# Lattice parameter a of Bi2TeSe2 (single layer) as a function of share of Bi replaced by Sb

At which share of Bi replaced by Sb does the lattice parameter a of Bi2TeSe2 (single layer) reach 4.2392 Å, within 0.0050 Å? Calculations with MACE-MPA-0 in MACE 0.3.16 are used to find out. For this, the options are 0, 33.3, 50, 83.3 and 100 %, with nothing outside that list.

First up is 100 %, giving 4.1863 Å. Run one used an extreme setting, and its value was too low. That leaves settings on one side only, and 50 % comes next, giving 4.2401 Å. This is close enough to 4.2392 Å, and the search ends.